The pressure at which ZrHf2Pb3O9 (P4/mmm) reaches a target lattice parameter c

At which pressure does the lattice parameter c of ZrHf2Pb3O9 (P4/mmm) reach 12.356 Å, within 0.010 Å? This is answered by calculations with PET-MAD-S 1.6 in UPET. The possible settings for a run are limited to 0, 2.5, 5 and 10 GPa, so the answer has to be found among these values.

At 0 GPa, the starting point, the calculation gives 12.416 Å. The value so far is too high. Since pressure usually shortens the lattice parameters, the next run moves to 5 GPa, which gives 12.304 Å. The last two runs, joined by a straight line, point to roughly 2.7 GPa. The closest setting that can be used is 2.5 GPa, and it yields 12.358 Å. That is within the tolerance, and no further run is needed.